# Searching among films with (10-10) faces for a given ionisation energy

The search concerns 11 films with (10-10) faces, and the goal is an ionisation energy of 5.41 eV, within 0.07 eV. With r2SCAN+rVV10 in the unnamed code, the candidates are calculated one at a time. As a starting point, the band gap of each candidate is taken from earlier calculations and shown in the table.

<table>
<tr><th>candidate</th><th>crystal structure</th><th>film</th><th>band gap (eV)</th></tr>
<tr><td>AlP(10-10)</td><td>wurtzite</td><td>16.7 Å</td><td>2.114</td></tr>
<tr><td>SnPb2Te2Se(10-10)</td><td>P-3m1</td><td>11.8 Å</td><td>0.573</td></tr>
<tr><td>K2Ge2Pb2O7(10-10)</td><td>P-3</td><td>10.0 Å</td><td>2.815</td></tr>
<tr><td>AlInO3(10-10)</td><td>P6_3/mmc</td><td>8.5 Å</td><td>1.966</td></tr>
<tr><td>Al4As3N(10-10)</td><td>–</td><td>14 Å, N at the surface</td><td>1.385</td></tr>
<tr><td>SrNiO3(10-10)</td><td>P6_3mc</td><td>9.3 Å</td><td>1.660</td></tr>
<tr><td>In6SbAs2P3(10-10)</td><td>P31m</td><td>6.4 Å</td><td>1.151</td></tr>
<tr><td>Al4As3P(10-10)</td><td>–</td><td>14 Å, P at the surface</td><td>1.931</td></tr>
<tr><td>ZrGe2O6(10-10)</td><td>P-31m</td><td>12.7 Å</td><td>3.386</td></tr>
<tr><td>CdS(10-10)</td><td>wurtzite</td><td>10.7 Å</td><td>1.843</td></tr>
<tr><td>SiGe2Pb3C6(10-10)</td><td>P31m</td><td>5.2 Å</td><td>0.202</td></tr>
</table>

Within films with (10-10) faces, earlier results show the ionisation energy mostly rising as the band gap does, so that a larger band gap points to a higher ionisation energy. This guides the selection.

Calculated first, SiGe2Pb3C6(10-10) has an ionisation energy of 4.68 eV.

Since the value falls short of the target, the search moves to In6SbAs2P3(10-10), whose band gap of 1.151 eV is larger. Its result is 5.40 eV.

Since this falls within the tolerance, the search is complete and this crystal is the answer.